Tuning the transverse strain of BaCaTi2O6 (P4/mmm) by strain along [110] under uniaxial stress

We search for the strain along [110] under uniaxial stress that brings the transverse strain of BaCaTi2O6 (P4/mmm) to 0.237 % within 0.020 %, using PET-OMAD-S in UPET. Runs are available at -1, -0.5, +0.5 and +1 % and at no other setting.

A first calculation at +1 % gives -0.229 %. It is known that a crystal that is stretched in one direction usually shrinks across it. As the present result is too low, the search continues with -0.5 % and finds 0.123 %.

A straight line through the last two runs reaches the target at about -0.99 %. The nearest available setting, -1 %, gives 0.245 %. The result lies within the tolerance, which ends the search after three runs.